## Finding the biaxial strain in the (11-20) plane at which CaSi2 (CdI2 type) reaches a target maximum zone-centre phonon frequency without LO shift

At which biaxial strain in the (11-20) plane does the maximum zone-centre phonon frequency without LO shift of CaSi2 (CdI2 type) come to 415.0 cm⁻¹, within 1.0 cm⁻¹? Calculations with MACE-MPA-0, run in MACE 0.3.16, are used to settle this. The available settings are -2.25, -1.5, -0.75 and 0 %, and runs at any other setting are not possible.

At 0 %, the starting point, the result is 387.6 cm⁻¹.

With the starting setting at the edge of what is available and its result below the target, the search can only proceed in one direction. It moves to −1.5 %, where the calculation returns 405.5 cm⁻¹.

A linear estimate based on the last two runs gives about −2.30 %, and the run at the nearest available setting, −2.25 %, results in 415.1 cm⁻¹.

The result is within the tolerance, so the workflow accepts it and stops the search.